## Selection by net spin moment per atom among films with (001) faces that contain iron

The search concerns which of 13 films with (001) faces that contain iron has a net spin moment per atom of 2.34 μB to within 0.07 μB. Candidates are evaluated one by one using PBEsol in the unnamed plane-wave code. For each candidate, the density of states near the Fermi level obtained in earlier calculations is summarised in the table below.

| candidate | crystal structure | film | DOS within 0.2 eV of the Fermi level (states/eV per atom) |
|---|---|---|---|
| FeCo3(001) | – | 14 Å, Fe at the surface | 1.16 |
| FeCo2Ru(001) | – | 8 Å, Ru at the surface | 1.08 |
| FeCo2Cu(001) | – | 8 Å, Cu at the surface | 0.79 |
| Al3Fe4(001) | – | 10 Å, Al at the surface | 0.74 |
| AlIn2Fe4(001) | – | 10 Å, In at the surface | 0.74 |
| Sr2FeO3(001) | Immm | 12.4 Å | 0.46 |
| FeCo4Ni4(001) | I4/mmm | 5.2 Å | 1.46 |
| Fe2As(001) | P4/nmm | 17.3 Å | 0.89 |
| Fe2MoB4(001) | Immm | 6.2 Å | 0.58 |
| Fe(001) | bcc | 12.7 Å | 1.18 |
| MnFeCo2(001) | – | 8 Å, Mn at the surface | 0.91 |
| MnFeCo4(001) | – | 8 Å, Mn at the surface | 1.12 |
| FeMoSi2(001) | P2_1 | 4.7 Å | 0.89 |

Earlier results for films with (001) faces that contain iron show that a higher density of states near the Fermi level mostly goes with a larger net spin moment per atom, and this trend is used to guide the choice of candidates.

Calculation of the first candidate, Fe2MoB4(001), gives 0.45 μB. A higher density of states near the Fermi level is sought next because the value is too low, and Fe(001), with a density of states near the Fermi level of 1.18 states/eV per atom, gives 2.32 μB. With this value, the target of 2.34 μB is reached, and this crystal was taken as the answer after two runs.